This entry determines, by PBE calculations in CP2K, the biaxial strain in the (0001) plane at which WMo3Te8 (P-6m2) attains a minimum direct gap of 1.173 eV within 0.020 eV. The structures used here had been relaxed beforehand with rev-vdW-DF2, not with the method of the calculations themselves. I can only run calculations at the following settings: -2.4, -1.2, 0, +1.2 and +2.4 %.

I start at -1.2 % and obtain 1.078 eV.

The value is below the target. A single run does not tell me the direction, so I try +1.2 % next and get 0.886 eV.

The linear estimate through the last two points is -2.4 %. Taking the nearest available setting, -2.4 %, I obtain 1.186 eV.

This is within the tolerance, so I stop here.